### Which of the crystals of space group F-43m meets a target Fermi velocity

Which of 10 crystals of space group F-43m has a Fermi velocity of 1.7 ×10⁵ m/s, within 0.3 ×10⁵ m/s? The Fermi velocity is calculated with PBEsol in GPAW, one candidate at a time. Earlier calculations give the mean nearest-neighbour distance of each candidate:

| candidate | mean nearest-neighbour distance (Å) |
|---|---|
| MgZnAgSn | 2.922 |
| AlAgRhRu | 2.648 |
| MgZnAgSi | 2.774 |
| Ag2HgSi | 2.854 |
| LiAgPtSn | 2.770 |
| CoNi2Pd | 2.482 |
| Co2NiSn | 2.537 |
| Li2InPd | 2.736 |
| MgZnAgGe | 2.823 |
| LiNiRhBi | 2.687 |

In earlier results for crystals of space group F-43m, those with a larger mean nearest-neighbour distance mostly have a higher Fermi velocity. The choice of candidate follows this trend. The first run, on Ag2HgSi, yields 7.5 ×10⁵ m/s. Above the target. Next is LiNiRhBi, whose mean nearest-neighbour distance is smaller at 2.687 Å, giving 3.8 ×10⁵ m/s. The value exceeds the target, which points to a smaller mean nearest-neighbour distance. AlAgRhRu, with 2.648 Å, gives 2.9 ×10⁵ m/s. Since the result lies above the target, Co2NiSn comes next, with a smaller mean nearest-neighbour distance of 2.537 Å. Its value is 1.8 ×10⁵ m/s. This crystal fits the target, and no further candidates are needed.